Selecting among crystals that contain zirconium by density

Task: find which of 15 crystals that contain zirconium has a density of 6.89 g/cm³, within 0.20 g/cm³. Density is calculated one candidate at a time with PBE in Quantum ESPRESSO 7.5. Each candidate's mean atomic mass is known in advance:

\begin{tabular}{lr}
\hline
candidate & mean atomic mass (u) \\
\hline
ZrNiMoSi2 (I-4m2) & 60.4 \\
BaZrS3 (Pnma) & 64.9 \\
ZrHfGe2O8 (I-4m2) & 45.2 \\
Zr2VRu3Si3 (Amm2) & 69.0 \\
BaZr2PbO6 (Pmm2) & 62.3 \\
ZrHfCO (P3m1) & 74.4 \\
MgZrO3 (I4/mcm) & 32.7 \\
BaCaZr2O6 (Amm2) & 45.6 \\
ZrSnPb2O6 (Cm) & 72.0 \\
CaZrAl2O6 (P4/mmm) & 28.1 \\
MgZrO3 (cubic perovskite) & 32.7 \\
Sr2ZrNbO6 (I4/m) & 45.5 \\
NaLaZr2O6 (Fm-3m) & 44.0 \\
CaZrAu2Se4 (I-4m2) & 105.1 \\
BaZrAl4Au4 (P4mm) & 112.4 \\
\hline
\end{tabular}

The choice is guided by earlier results for crystals that contain zirconium: where the mean atomic mass is higher, the density is mostly higher as well.

1. The search starts with Sr2ZrNbO6: density is 5.49 g/cm³.
2. The result is below target. Next is BaZrS3, with a higher mean atomic mass of 64.9 u, giving 4.27 g/cm³.
3. BaZrS3 shifted the value the wrong way. Mean atomic mass does not account for everything here. CaZrAu2Se4 follows, chosen for its higher mean atomic mass of 105.1 u. Result: 7.05 g/cm³.

Search complete: CaZrAu2Se4, with 7.05 g/cm³, after three runs.